The question considered here is which biaxial strain in the (0001) plane brings the mean nearest-neighbour distance of Si (P6_3/mmc) to 2.3771 Å, to within 0.0010 Å. It is answered by calculations in the unnamed code with r2SCAN. Runs were possible at 0, +1.2, +2.4 and +3.6 % only, and the discussion below is confined to these settings.

The first calculation, at 0 %, gives 2.3527 Å. At +2.4 %, the calculation gives 2.3777 Å. This setting was selected because the preceding value was too low and because stretching a crystal usually moves its atoms apart. The deviation from the target is within the tolerance. The search is accordingly complete after two runs. An interpolation between the runs places the exact value of 2.3771 Å at approximately +2.34 %.